We seek, among 9 crystals of space group Pm-3n, a crystal whose density equals 5.611 g/cm³ to within 0.300 g/cm³, calculating the density of each candidate in turn with VASP using PBE. The following table records the mean atomic mass, already known for every candidate.

| candidate | mean atomic mass (u) |
|---|---|
| Be3Cl | 16 |
| ScRu3 | 87 |
| Nb3Sn | 99 |
| Mg | 24 |
| SiC | 20 |
| Cr | 52 |
| La | 139 |
| Zr3B | 71 |
| SiAs3 | 63 |

Among crystals of space group Pm-3n, earlier results indicate that a higher mean atomic mass mostly goes together with a higher density, which served as a guide in selecting the next candidate.

The search starts with SiC, for which the calculation gives 2.595 g/cm³. Because the last value is too low, SiAs3 is chosen next for its higher mean atomic mass of 63 u, yielding 5.589 g/cm³. The crystal thus satisfies the requirement, and the search concluded after two runs.